Adjusting the pressure to reach a required lattice parameter a of Ti2CS (P6_3/mmc)

A lattice parameter a of 3.190 Å, within 0.003 Å, is targeted for Ti2CS (P6_3/mmc) by varying the pressure. All runs were made in UPET with PET-OMat-S. Calculations can be carried out at 0, 2.5, 5 and 10 GPa only.

At 0 GPa, a value of 3.205 Å is obtained. The value so far is too high. Since pressure usually shortens the lattice parameters, the next run uses 2.5 GPa, which gives 3.190 Å. This falls within the tolerance, so the search is complete after two runs.